How the biaxial strain in the (0001) plane controls the band gap of MgZnSeS (P3m1)

The task is to find the biaxial strain in the (0001) plane that brings the band gap of MgZnSeS (P3m1) to 1.61 eV, within 0.01 eV. Each run is a calculation with PBE in Quantum ESPRESSO. Calculations are available only at the following settings: 0, +1, +2 and +3 %.

The search starts at 0 %, which gives 1.66 eV.

The value from the first run is too high. That run used the outermost setting, so nothing lies further in that direction. We therefore turn to +1 %, and obtain 1.64 eV.

The step was in the right direction but too small. The next setting is +2 %. There the value is 1.61 eV.

That value falls within the tolerance, and the search stops here.